We want the pressure at which the basal-plane product of resistivity and mean free path of WC (WC type) comes to 22.14 ×10⁻¹⁶ Ω m², give or take 0.02 ×10⁻¹⁶ Ω m². Calculations with LDA in VASP should tell us. The choice is restricted to the settings we can actually run, which are 0, 2.5, 5 and 7.5 GPa.

Our first run is at 0 GPa. It comes out at 22.24 ×10⁻¹⁶ Ω m². Too high at the very first setting, which was already at the edge of the range. So the search can only continue on one side, and 2.5 GPa is the next stop. It returns 22.13 ×10⁻¹⁶ Ω m². That result is within the tolerance, which wraps up the search after two runs.